# A search of crystals of space group Fm-3m for a given net spin moment per atom

Which of the 8 crystals of space group Fm-3m has a net spin moment per atom of 1.24 μB? A result within 0.06 μB is accepted, and the net spin moment per atom is obtained for each candidate separately from LDA calculations in Quantum ESPRESSO 7.5. Before the values were computed, the structures were relaxed with PBE. The density of states near the Fermi level of each candidate is known from earlier calculations and is listed in the table below.

```
candidate,DOS within 0.2 eV of the Fermi level (states/eV per atom)
Ba2FeMoO6,0.2
GaFe3,0.9
Fe3Si,0.8
Fe3Sn,0.9
TiTl3F6,0.7
AlFe3,0.9
Ba2CoMoO6,0.5
Tl3RuF6,0.7
```

For crystals of space group Fm-3m, earlier results indicate that the net spin moment per atom is mostly larger where the density of states near the Fermi level is higher. This trend is used in choosing the next candidate. The first candidate chosen is Ba2FeMoO6. Its net spin moment per atom is calculated as 0.40 μB. As the result is too low, Ba2CoMoO6 is taken next, its density of states near the Fermi level of 0.5 states/eV per atom being higher. The calculation gives 0.30 μB. The rule of thumb is not followed by Ba2CoMoO6, whose result lies further from the target. Factors other than the density of states near the Fermi level must therefore play a part, and the search is continued. A value below the target calls for a crystal with a higher density of states near the Fermi level. The choice falls on Fe3Si (0.8 states/eV per atom), which yields 1.22 μB. This result is within the tolerance of the target, so the search among the crystals is complete.